**The biaxial strain in the (0001) plane at which GaIn3Se2S2 (P3m1) reaches a given density**

Goal: the biaxial strain in the (0001) plane where GaIn3Se2S2 (P3m1)'s density comes to 4.98 g/cm³, within 0.01 g/cm³. Calculations are done with PBE+D3(BJ) in VASP. We can run the calculation at 0, +1.5, +3 and +4.5 % only.

Start at +4.5 %. The result is 4.76 g/cm³.

At this point the value is too low. The next setting follows from a known fact: stretching a crystal usually lowers its density. So we take +3 %. This gives 4.82 g/cm³.

Draw a straight line through the last two results. It meets the target near -1.0 %. So the next run is at 0 %, which gives 4.98 g/cm³.

This is within the tolerance of the target value. We stop here after three runs.